Problem: which of 8 films with (11-20) faces that contain germanium has an electron affinity of 4.16 eV, within 0.03 eV? The electron affinity is calculated for one candidate at a time with r2SCAN in GPAW 26.7.0. All geometries come from an earlier relaxation with PBE.

Here are the candidates together with their band gap, taken from earlier calculations.

```
candidate,crystal structure,film,band gap (eV)
Ge2SnTe3(11-20),–,"13 Å, Sn at the surface",0.3
CdGe2Te3(11-20),–,"13 Å, Cd at the surface",0.6
Ge(11-20),R-3,"17.5 Å, H-capped",0.2
Ge2PbTe3(11-20),–,"13 Å, Pb at the surface",0.7
SiGe3(11-20),P3m1,"4.0 Å, H-capped",2.9
BeGeAsP(11-20),R3m,9.5 Å,0.2
SiGe(11-20),P-3m1,"9.9 Å, H-capped",1.4
GeTe(11-20),–,"13 Å, Ge at the surface",0.8
```

To guide the choice, we use a trend from earlier results for films with (11-20) faces that contain germanium: those with a larger band gap mostly have a smaller electron affinity.

We begin with Ge2PbTe3(11-20) and obtain 3.58 eV. Too low, then. Next is Ge(11-20), whose band gap of 0.2 eV is smaller, and it yields 4.18 eV. Since this crystal meets the target, the search is complete after two runs.